### Finding a match for a specified band gap among crystals that contain phosphorus

We searched among 16 crystals that contain phosphorus for one with a band gap of 0.502 eV, within 0.060 eV, calculating the band gap with SCAN in VASP 6.6.1 for one candidate at a time. For all candidates, the mean atomic mass is available in advance and is summarized below.

```
candidate,structure,mean atomic mass (u)
In4As3P,P-43m,89.38
B4P3N,P-43m,18.77
BP,zinc blende,20.89
GaB2PN2,P3m1,25.06
Sc2PSe,R-3m,49.96
B5Sb2P3,R3m,39.05
In6As3P2N,P3m1,82.47
Ga2PN,P3m1,46.11
Al6As3P2N,P3m1,38.55
GaP,wurtzite,50.35
CoP2,Pa-3,40.29
Al2GaInP4,Pm,45.30
SrPd2AsP,Fmm2,81.27
In3Sb2P,Imm2,103.16
GaB3P4,P-43m,28.26
In3AsP2,P3m1,80.22
```

The choice of candidates was guided by earlier results for crystals that contain phosphorus, in which a higher mean atomic mass mostly goes together with a smaller band gap.

For the first candidate, In4As3P, we obtain a band gap of 0.179 eV. As the value lies below the target, the search continued with In3AsP2, which has a lower mean atomic mass of 80.22 u and gives 0.535 eV. Its value matches the target of 0.502 eV within the tolerance, so this is the crystal that was sought.